**Finding the strain along [11-20] under uniaxial stress that gives BaSr2Ti3O9 (P-3m1) the wanted volume per atom**

We look for the strain along [11-20] under uniaxial stress at which BaSr2Ti3O9 (P-3m1) has a volume per atom of 12.38 Å³, within 0.01 Å³, and run rigid-ion Morse calculations in LAMMPS to find it. We can run the calculations only at 0, +0.8, +1.6 and +2.4 %.

We begin with +1.6 %, which gives 12.43 Å³. So far the result is too high. We know that stretching a crystal usually gives it more volume, so the next run uses 0 % and gives 12.33 Å³. The linear estimate from the last two runs points to about +0.80 %, so we run the nearest setting, +0.8 %, and get 12.38 Å³. With this result inside the tolerance, the search is complete.